# Search over the biaxial strain in the (001) plane for a target minimum direct gap of GaInTeSe (Ima2)

At which biaxial strain in the (001) plane does the minimum direct gap of GaInTeSe (Ima2) come to 0.43 eV, within 0.01 eV? This is determined with LDA in GPAW. The geometries were taken from an earlier relaxation with r2SCAN. No settings other than -3.6, -2.4, -1.2 and 0 % were considered in the runs.

A first run at -3.6 % gives 0.27 eV.

A value that is too low was obtained in the first run, which used the extreme setting. Only one side is therefore left, and -1.2 % is run next, giving 0.43 eV. The target of 0.43 eV is met within the tolerance, and the search is stopped.